At what pressure does Ag4AsF (R-3m) have a lattice parameter a of 4.7502 Å, to within 0.0070 Å? I find out with calculations in CP2K, using PBE+D3(BJ). Calculations can be done at 0, 2.5, 5 and 10 GPa and at no other settings.

Beginning with 0 GPa, I get 4.7980 Å.

The value so far is too high. Since pressure usually shortens the lattice parameters, I move to 2.5 GPa, which gives 4.7541 Å. This is within the tolerance, so I stop here.